We look for a crystal with a shear modulus of 243.1 GPa, allowing 5.0 GPa, among 14 elemental crystals. One candidate at a time is calculated with PBEsol in Quantum ESPRESSO.

Earlier calculations give the volume per atom for every candidate, as listed below.

| candidate | structure | volume per atom (Å³) |
|---|---|---|
| Ir | fcc | 14.0 |
| Na | bcc | 36.3 |
| S | P3_121 | 24.8 |
| Mg | R-3m | 22.6 |
| Ba | fcc | 58.3 |
| Co | hcp | 10.4 |
| Pd | R-3m | 14.7 |
| Se | P3_121 | 24.0 |
| Cs | bcc | 108.5 |
| Si | Pm-3m | 15.8 |
| Li | R-3m | 20.2 |
| Ba | bcc | 58.1 |
| Co | Fd-3m | 11.0 |
| Tl | bcc | 28.3 |

For elemental crystals, previous results suggest a simple guide: where the volume per atom is larger, the shear modulus is mostly lower. The candidates are picked with this in mind. For Cs, the first candidate, the calculated shear modulus is 0.7 GPa. Since the result lies below the target, we turn to a crystal with a smaller volume per atom. This is Ir, at 14.0 Å³, and it gives 242.6 GPa. This crystal is the one that was looked for, so the search ends here.